Using WC in FLEUR MaX-R8.1, we go through 8 crystals that contain platinum one by one, looking for a band gap of 0.592 eV within 0.020 eV. The crystal structures used here had been relaxed beforehand with PBE+D3(BJ).

The mean atomic mass of each candidate is known beforehand and is shown below.

| candidate | structure | mean atomic mass (u) |
|---|---|---|
| HfPtSe2S2 | Pm | 99 |
| PtSeS | P3m1 | 102 |
| PtSnSe2S2 | P-3m1 | 89 |
| ZrPtSe2S2 | P-3m1 | 85 |
| ZrPtS4 | P2/m | 69 |
| PtSnS4 | P3m1 | 74 |
| HfPtS4 | P2/m | 84 |
| HfPtSe4 | P2/m | 115 |

In earlier results for crystals that contain platinum, the ones whose mean atomic mass is higher mostly have a band gap that is smaller, so the mean atomic mass is a useful guide here.

The first candidate is PtSnSe2S2, and its band gap comes out as 0.203 eV. That is too low, so a crystal with a lower mean atomic mass is next: PtSnS4, whose mean atomic mass is 74 u. It gives 0.621 eV. Being too high, this points towards a higher mean atomic mass. The candidate HfPtS4, with a mean atomic mass of 84 u, gives 0.596 eV. That fits the target of 0.592 eV, so this crystal is the answer.